The aim was to find the thickness of a film with (100) faces at which SiO2 (rutile) has an ionisation energy of 8.664 eV, to within 0.020 eV, using PBEsol+D3(BJ) calculations in GPAW. Each structure was first relaxed with PBEsol, and these calculations started from the result. Calculations are available only at 4.2, 6.3, 8.4 and 10.5 Å, so the answer is limited to these settings.

At 6.3 Å, the starting point, the result is 8.746 eV. This is too high, and since one run does not show which way to go, we made a second run at 8.4 Å, which gives 8.658 eV. The target, 8.664 eV, is thus reached within the tolerance after two runs, and the search ends.